The pressure at which the band gap of CaAg2S2 (P-3m1) reaches 1.43 eV, within 0.01 eV, is sought by calculations with r2SCAN in VASP 6.6.1. No settings other than 0, 5, 10 and 20 GPa were considered in the runs.

A first run at 0 GPa gives 1.26 eV.

The first run was made at the extreme setting and gave a value that is too low, so only settings on one side remain. The next run, at 5 GPa, gives 1.36 eV.

From the last two runs, a straight line suggests about 8.5 GPa. The closest setting available is 10 GPa, which yields 1.44 eV.

This is within the tolerance, and the search is ended.

For reference, the runs are collected below in chronological order.

| pressure (GPa) | band gap (eV) |
|---|---|
| 0 | 1.26 |
| 5 | 1.36 |
| 10 | 1.44 |